The aim is to find, among 11 crystals of three elements, a crystal whose minimum direct gap is 5.57 eV, to within 0.20 eV. Candidates are calculated one after the other using LAK in VASP. The crystal structures were relaxed with PBE before these calculations.

Each candidate's mean atomic mass is already available, as listed here.

```
candidate          mean atomic mass (u)
Mg3ZnO4 (Cmmm)                    25.29
MgTi2O5 (Cmcm)                    25.00
MgSnN2 (P3m1)                     42.76
LiAlO2 (P4_12_12)                 16.48
LiBF4 (Cmcm)                      15.62
Mg3Te2S (I-4m2)                   60.03
Si3SnO8 (C2/m)                    27.58
Ge3Sn3N8 (P-6)                    49.01
YTaO4 (I-4m2)                     55.64
Al2B3Sb5 (I-4m2)                  69.52
Ge2N2O (Cmc2_1)                   37.85
```

The choice here is guided by earlier results for crystals of three elements, where a higher mean atomic mass has mostly come with a smaller minimum direct gap. First up is LiBF4, with a result of 8.76 eV. Since the result is above the target, a crystal with a higher mean atomic mass comes next. MgSnN2, at 42.76 u, gives 0.26 eV. A straight line through the last two results puts the target at a mean atomic mass of about 25.81 u. Of the candidates left, Mg3ZnO4 comes nearest, at 25.29 u, and gives 4.21 eV. Drawing a straight line through the two latest results, the target should lie near a mean atomic mass of 19.28 u. The closest remaining candidate is LiAlO2 (16.48 u), which yields 5.49 eV. This meets the target: LiAlO2, with 5.49 eV, found after four runs.